The question is which pressure brings the lattice parameter a of BaAl2SnO6 (P4/mmm) to 3.725 Å, within 0.004 Å. Runs with PBEsol in VASP are used to find it. Only the settings 0, 4, 8 and 12 GPa are accessible in the calculations.

The search begins at 0 GPa, which gives 3.799 Å. The last result was too high. The correction follows from the fact that pressure usually shortens the lattice parameters. The next run was made at 4 GPa. This gave 3.771 Å. A linear estimate from the last two results points to about 10.6 GPa. The run at 12 GPa, the closest available setting, gives 3.723 Å. The target was 3.725 Å, and this result lies within the tolerance. The search therefore ends.